## Which of the crystals of two elements has the wanted electronic permittivity

Which of 14 crystals of two elements has an electronic permittivity of 8.0, within 0.2? The electronic permittivity is calculated for one candidate at a time, with PBEsol in VASP. We start from known values of the band gap. Earlier calculations give them for all candidates, as listed below.

```json
[
  {"candidate": "Ga2O3 (C2/c)", "band gap (eV)": 2.5},
  {"candidate": "ZnS (wurtzite)", "band gap (eV)": 2.2},
  {"candidate": "MgTe (P6_3mc)", "band gap (eV)": 2.4},
  {"candidate": "LiI (rock salt)", "band gap (eV)": 4.3},
  {"candidate": "LiBr (rock salt)", "band gap (eV)": 5.0},
  {"candidate": "InF3 (ReO3 type)", "band gap (eV)": 3.8},
  {"candidate": "ScCl3 (P6_3/m)", "band gap (eV)": 3.1},
  {"candidate": "GeF2 (P4_12_12)", "band gap (eV)": 3.9},
  {"candidate": "K2S3 (Cmc2_1)", "band gap (eV)": 1.2},
  {"candidate": "YCl3 (P6_3/m)", "band gap (eV)": 4.0},
  {"candidate": "ZnS (P6_222)", "band gap (eV)": 1.6},
  {"candidate": "BaCl2 (fluorite)", "band gap (eV)": 5.5},
  {"candidate": "Al2O3 (Cmcm)", "band gap (eV)": 4.5},
  {"candidate": "GaN (NiAs type)", "band gap (eV)": 1.2}
]
```

We choose candidates using a trend in earlier results for crystals of two elements. In these, the electronic permittivity is mostly lower when the band gap is larger.

The first candidate is LiBr. Its electronic permittivity comes out at 3.6. Too low. A crystal with a smaller band gap is next. ZnS (P6_222) has 1.6 eV and gives 7.9. This crystal meets the target. The search took two runs.